Identification of a crystal with a given ionisation energy among films that contain silicon

The question is which of 16 films that contain silicon has an ionisation energy of 5.12 eV, within 0.10 eV. The ionisation energy is calculated for one candidate at a time with HSE06 in VASP. The crystal structures had previously been relaxed with PBE. The band gap of each candidate is known from earlier calculations and is listed in the following table.

```
candidate,crystal structure,film,band gap (eV)
Si4GeSn(010),Imm2,"6.1 Å, H-capped",1.8
TiSiC2(11-20),P3m1,6.4 Å,1.7
Si5Ge(010),Imm2,"11.7 Å, H-capped",1.6
Si3GeSn2(100),Imm2,"8.3 Å, H-capped",1.4
SiGe(11-20),P-3m1,"7.9 Å, H-capped",2.1
SiGe2(100),Pmn2_1,"4.0 Å, H-capped",2.9
Si3Sn(11-20),P3m1,"12.2 Å, H-capped",1.4
SiGeN2O(010),Cm,9.0 Å,3.2
BeSiN2(110),I-42d,10.1 Å,3.7
HfSiTe4(110),Cmc2_1,7.6 Å,0.9
Si3S2O4(100),–,"8 Å, S at the surface",5.8
SiSn(100),Pmma,"10.5 Å, H-capped",1.5
Zn2Si2BiAsP2(11-20),–,"8 Å, Bi at the surface",0.2
Si3Ge(010),P2_1/m,"3.9 Å, H-capped",3.6
SiGeSn3C3(11-20),R3m,3.6 Å,0.5
Si3SnC4(11-20),P3m1,8.1 Å,0.9
```

Among films that contain silicon, a larger band gap has mostly gone with a higher ionisation energy in earlier results, and the choice is made accordingly.

1. The first candidate is Si5Ge(010), whose ionisation energy comes out as 4.98 eV.
2. The result falls short of the target. The next candidate is therefore Si4GeSn(010), whose band gap is larger at 1.8 eV. Its result is 5.01 eV.
3. This is too low, so a crystal with a larger band gap is taken next: SiGe(11-20), with a band gap of 2.1 eV. It gives 5.16 eV.

With this result the search among the crystals is complete, after three runs.